We seek the biaxial strain in the (010) plane at which Ga3AlAs4 (Cm) attains a band gap of 0.36 eV to within 0.02 eV, determining it through PW91 calculations in VASP 6.6.1. All crystals were first relaxed at the LDA level, and these structures were then used throughout. Calculations are available only at -4.5, -3, -1.5 and 0 %, so the answer has to be drawn from these settings.

The opening run is made at 0 % and returns 0.78 eV. A value that is too high at the very end of the range leaves only the settings on one side to be tried, and the search accordingly moved to −3 %, where the result was 0.56 eV. On a linear estimate the target lies at about −5.7 %, and at −4.5 %, the nearest setting available, one obtains 0.37 eV. The result is therefore close enough to the target, and the search concluded after three runs.

The following table gathers all of the runs just described, kept in their original sequence.

| strain (%) | band gap (eV) |
|---|---|
| 0 | 0.78 |
| −3 | 0.56 |
| −4.5 | 0.37 |